This search looked for a crystal among 12 films with (11-20) faces whose ionisation energy was 5.64 eV to within 0.06 eV. Each candidate was calculated separately with PBE in VASP 6.6.1. The following values of band gap, one per candidate, came from earlier calculations.

```
candidate          crystal structure                    film  band gap (eV)
In2CO(11-20)                     R3m                   3.7 Å           0.43
Cs2O(11-20)                     R-3m                  10.7 Å           0.55
HgSnCO(11-20)                    R3m                   3.6 Å           0.73
La2ZnP2Te(11-20)               P-6m2                   9.2 Å           1.13
Ga2AsP(11-20)                   P3m1                   4.0 Å           1.88
MgTiO3(11-20)                    R-3                   5.1 Å           3.14
In4BiSbP2(11-20)                   –  9 Å, Bi at the surface           0.80
MgSnN2(11-20)                   P3m1                   8.6 Å           0.20
AlGa2In2P5(11-20)                R3m                   6.0 Å           0.65
MnCdS2(11-20)                    R3m                   8.2 Å           0.60
Al2AsP(11-20)                   P3m1                  11.9 Å           1.61
ZnBeSe2(11-20)                  P3m1                   5.8 Å           2.41
```

Among films with (11-20) faces, a larger band gap had mostly gone with a higher ionisation energy in earlier results, and the choice was guided by this. The first candidate was ZnBeSe2(11-20), with an ionisation energy of 6.00 eV. Being too high, the value called for a crystal with a smaller band gap. Ga2AsP(11-20), at 1.88 eV, was chosen and gave 5.62 eV. Its result lay close enough to the target of 5.64 eV, so this was the crystal that was looked for.